We run the unnamed code with PBEsol on ZnS (P6_3mc) and change the thickness of a film with (11-20) faces until the minimum direct gap lands on 2.706 eV, within 0.020 eV. The runs are limited to 3.8, 5.7, 7.6 and 9.5 Å, and nothing in between.

We start at 3.8 Å and get 3.029 eV. Starting at an end of the range, we get a value that is too high. That leaves one direction to search in. 7.6 Å comes next and gives 2.646 eV. The results at 3.8 Å and 7.6 Å lie on either side of the target, so we pick 5.7 Å in between and get 2.693 eV. We now hit 2.706 eV within the tolerance, which finishes the search after three runs.